## Finding the right band gap among crystals of space group Pm that contain phosphorus

Which of 11 crystals of space group Pm that contain phosphorus has a band gap of 1.634 eV, to within 0.030 eV? To find out, the band gap is calculated for one candidate at a time with G0W0@PBE in VASP 6.6.1. Each structure had first been relaxed with PBE, a separate method from that used for the calculations themselves. For every candidate, the mean atomic mass is known in advance:

```
candidate     mean atomic mass (u)
Al4Sb2AsP                    57.17
AlGa2InP4                    50.64
AlGa2InAs2P2                 61.63
K2PH4N                       15.90
Al3BP2N2                     22.71
AlGa5P6                      46.79
AlGa2In3P6                   58.06
Al5GaSb2As3P                 58.66
Al5GaAs5P                    50.85
Al3InAs2P2                   50.94
AlGa3As2P2                   55.99
```

The choice is guided by what earlier results show for crystals of space group Pm that contain phosphorus: those with a higher mean atomic mass mostly have a smaller band gap.

The first candidate is AlGa5P6, with a band gap of 2.142 eV.

Too high, so we turn to a higher mean atomic mass, choosing AlGa3As2P2 (55.99 u), which gives 1.642 eV.

With that result, the search has found its crystal, after two runs.